For GaInO3 (R-3), the biaxial strain in the (0001) plane that brings the minimum direct gap to 1.73 eV within 0.01 eV was sought through calculations with PBE+D3(BJ) in GPAW 26.7.0. Relaxation of the crystal structures had been carried out with PBEsol before these calculations. Results can be obtained at -1.6, -0.8, 0, +0.8 and +1.6 %, and at no other settings.

At 0 %, the first calculation yielded 1.89 eV. The result exceeds the target. Since one run cannot indicate the direction, a further run was made at +0.8 %, which yielded 1.83 eV. By a linear estimate, the target is reached at about +2.13 %. The run at the nearest setting, +1.6 %, yielded 1.73 eV. With this, the target was reached to within the tolerance after three runs in total.

All runs are summarized below in chronological order.

```
strain (%)  minimum direct gap (eV)
0                              1.89
0.8                            1.83
1.6                            1.73
```